Using PBE in the unnamed plane-wave code, we calculate the lattice parameter c of TiTa2Nb2N5 (R3m) at several settings of the pressure, looking for the one that gives 38.167 Å within 0.020 Å. Runs are available at 0, 4, 8 and 12 GPa and at no other settings.

Starting at 12 GPa, the calculation returns 37.724 Å. The value so far is too low. We know that pressure usually shortens the lattice parameters, so the next setting to try is 8 GPa. It gives 37.862 Å.

A linear estimate from the last two runs points to about −0.8 GPa. The nearest setting available is 0 GPa, and there the result is 38.163 Å. That is within the tolerance, and no further runs are needed.